**Finding the strain along [010] under uniaxial stress that gives GeSn (Imm2) a desired volume per atom**

The question addressed here is at which strain along [010] under uniaxial stress the volume per atom of GeSn (Imm2) reaches 28.85 Å³, within 0.02 Å³, and it is answered by PET-OMAD-S calculations in UPET 0.3.1. Calculations are available only at 0, +1.2, +2.4 and +3.6 %, so the answer can be given only in terms of these settings.

The search begins at +3.6 %, where the calculation yields 28.96 Å³. The value obtained so far is too high, and since stretching a crystal usually gives it more volume, the next run was placed at +2.4 %, which gave 28.85 Å³. With this value inside the tolerance, the search is complete, having taken two runs in total.